# A crystal with a set work function, chosen from films that contain magnesium

This section searches 12 films that contain magnesium for one whose work function is 2.8 eV, within 0.1 eV. Each candidate is calculated in turn with PBE in the unnamed plane-wave code.

The table below collects the mean nearest-neighbour distance of the candidates, as found in earlier calculations.

| candidate | crystal structure | film | mean nearest-neighbour distance (Å) |
|---|---|---|---|
| MgAl(11-20) | R-3m | 9.2 Å | 2.8831 |
| MgCoCu4O6(100) | – | 8 Å, Mg at the surface | 1.8965 |
| Mg3Zn4Cu2O9(010) | – | 15 Å, Cu at the surface | 1.9501 |
| MgIn3Ag2(10-10) | – | 10 Å, Ag at the surface | 2.8461 |
| MgIn3Cd2(10-10) | – | 10 Å, Cd at the surface | 3.0763 |
| MgPb(11-20) | R-3m | 8.9 Å | 3.1199 |
| La6MgIn(010) | Cm | 9.4 Å | 3.3791 |
| Mg2CdO3(10-10) | P-3m1 | 10.8 Å | 2.0432 |
| MgIn3(100) | I4/mmm | 9.2 Å | 3.2319 |
| Li2Mg(100) | Cmcm | 7.3 Å | 2.8202 |
| MgAl2In3(10-10) | – | 10 Å, Al at the surface | 2.8303 |
| LaMg(110) | CsCl type | 8.4 Å | 3.3741 |

Since earlier results for films that contain magnesium show that those with a larger mean nearest-neighbour distance mostly have a smaller work function, the mean nearest-neighbour distance of each candidate offered a guide to where its work function would lie.

MgAl(11-20) is calculated first. Its work function is 3.5 eV.

With the value too high, a candidate with a larger mean nearest-neighbour distance follows. LaMg(110), whose mean nearest-neighbour distance is 3.3741 Å, gives 3.2 eV.

This is above the target, and La6MgIn(010) is chosen next for its larger mean nearest-neighbour distance of 3.3791 Å. It yields 2.8 eV.

This is the crystal sought, since its result meets the target of 2.8 eV.